Goal: among 12 crystals of space group Immm that contain oxygen, one with a volume per atom of 9.9 Å³, within 0.1 Å³. The volume per atom is calculated per candidate with PBE in the unnamed code.

Each candidate's mean atomic mass is already available. The table lists it.

```
candidate      mean atomic mass (u)
Zr2GeO6                       39.01
Si3GeO8                       23.74
Sr2CuO3                       47.80
SiGeSn2O8                     38.84
GeSnO4                        42.56
HfSi3O8                       32.56
HfTiSi2O8                     34.21
TiVW2O8                       49.54
HfSn3O8                       55.22
Li2PdO2                       30.46
HfGe3O8                       43.70
ZrHf2Si4SnO16                 38.97
```

Earlier results for crystals of space group Immm that contain oxygen show that those with a higher mean atomic mass mostly have a larger volume per atom. This guides the choice of the next candidate.

For HfSn3O8, the first candidate, the calculation gives 12.7 Å³.

The value is too high. Zr2GeO6, with a lower mean atomic mass of 39.01 u, comes next and gives 10.6 Å³.

Drawing a straight line through the last two results gives a mean atomic mass of about 33.61 u for the target. Next, then, is HfTiSi2O8 (34.21 u), with 9.9 Å³.

The target is met by HfTiSi2O8, with 9.9 Å³. This took three runs.